## How the pressure was adjusted to set the lattice parameter a of Cd5Se2S3 (R3m)

Our goal was a lattice parameter a of 4.10 Å, within 0.01 Å, for Cd5Se2S3 (R3m). The question was which pressure gave this, and we found out by calculation with Stillinger-Weber in LAMMPS. We could only run calculations at 0, 2, 4 and 8 GPa, so we limited the search to these settings.

Our first run was at 0 GPa. It gave 4.18 Å.

We were too high at this stage. Since pressure usually shortens the lattice parameters, we moved to 4 GPa, on the side that should correct this. That run gave 4.10 Å.

That was close enough, and the search ended here.